# The mean nearest-neighbour distance of Si3Ge4Sn (Amm2) as a function of biaxial strain in the (001) plane: locating a target value

Using GFN1-xTB in tblite 0.8.0, we search for the biaxial strain in the (001) plane at which the mean nearest-neighbour distance of Si3Ge4Sn (Amm2) equals 2.4554 Å, give or take 0.0010 Å. Calculations are available only at -3, -2, -1 and 0 %, so the answer has to be one of these settings.

The first run, at 0 %, gives 2.4694 Å. At present the result is too high. We know that stretching a crystal usually moves its atoms apart, and this points towards -1 %. That setting gives 2.4626 Å. A straight line through the last two runs reaches the target at about -2.1 %. The nearest available setting is -2 %, which gives 2.4558 Å. This lies within the tolerance, so 2.4554 Å counts as reached after three runs in total.